Locating a desired change in volume per atom among point defects in crystals that contain oxygen

Among 10 point defects in crystals that contain oxygen, one with a change in volume per atom of -3.670 %, within 0.100 %, was searched for by calculating candidates one by one with PBEsol in VASP 6.6.1.

Values of the distance to the site's neighbours from earlier calculations are available for all candidates and are collected in the table below.

```
candidate,crystal structure,defect,mean distance to neighbours (Å)
AlAgSiO4,I-4,"B-doped, cell of 35 atoms",1.4802
VCr2O6,P4_2/mnm,"Fe-doped, cell of 36 atoms",1.8972
Li2TaSbO6,R3,"Mo-doped, cell of 40 atoms",1.9577
MgAl2O4,Imma,6.25% F,2.1164
AlGaO3,R-3,25% Si,1.8320
Cd2SnO4,Pbam,"Bi-doped, cell of 28 atoms",2.2069
CoPtO2,R-3m,"Fe-doped, cell of 28 atoms",1.8942
MnP2O6,P-31m,"F-doped, cell of 27 atoms",1.9596
Y2Si2O7,P2_1/c,12.5% Zr,2.1964
Mg2ZnCdO4,Cmmm,"6.25% F, −2% biaxial strain in the (110) plane",2.2893
```

In earlier results for point defects in crystals that contain oxygen, those with a larger distance to the site's neighbours were mostly found to have a larger change in volume per atom, and the candidates were selected accordingly. We began with Fe-doped CoPtO2, whose change in volume per atom comes out as 0.135 %. Next, B-doped AlAgSiO4 was chosen for its smaller distance to the site's neighbours of 1.4802 Å, since the previous value was too high. It yields -3.693 %. Accordingly, this is the crystal being sought, found after two runs.